# Search for the share of As replaced by P that gives AlAs (zinc blende) a target volume per atom

The question is at which share of As replaced by P the volume per atom of AlAs (zinc blende) reaches 23.478 Å³, within 0.100 Å³. Calculations with rev-vdW-DF2 in CP2K 2026.2 answer it. Only the settings 0, 25, 50, 75 and 100 % are available for runs.

A first run at 100 % gives 20.792 Å³. Step one took the extreme setting. The value came out too low. This leaves settings on a single side. 50 % is chosen next. The result is 22.081 Å³. The direction was right. The step was too short. A run at 25 % follows and gives 22.763 Å³. Moving on in the same direction, the next run is at 0 %. The result is 23.471 Å³. This matches the target of 23.478 Å³ closely enough. The search ends.